The aim here is to find the biaxial strain in the (0001) plane at which the minimum direct gap of HfSnSe2S2 (P3m1) comes to 0.999 eV, within 0.010 eV. Each step is a PBE calculation run in CP2K. We take the structures as relaxed with PBE+D3(BJ), a separate method from the one behind the tabulated values. Since calculations could be done at -3.6, -2.4, -1.2 and 0 % only, the question must be answered among these values.

Starting at 0 %, we find 1.253 eV.

The first run used a setting at the end of the available range, and its result was too high. Only settings on one side therefore remain, and the next to try is −1.2 %, which gives 1.185 eV.

A straight line through the last two runs reaches the target at about −4.5 %. The nearest available setting is −3.6 %, which gives 1.003 eV.

We have thus reached 0.999 eV within the tolerance, and the search finishes here.